At what thickness of a film with (100) faces does the surface energy of Si2GeC (Pmn2_1) reach 0.90 J/m², to within 0.02 J/m²? We answer this with PET-OMat-S calculations in UPET 0.3.1. Calculations are available only at 5, 6.7, 8.4 and 10 Å, so the answer has to be one of these settings.

A first calculation at 8.4 Å yields 0.60 J/m². We are below the target, but one result is not enough to fix the direction. A run at 6.7 Å gives 0.69 J/m².

The step helped but was too small, so we continue to 5 Å and find 0.91 J/m². That settles it: 5 Å gives 0.91 J/m², close enough to 0.90 J/m².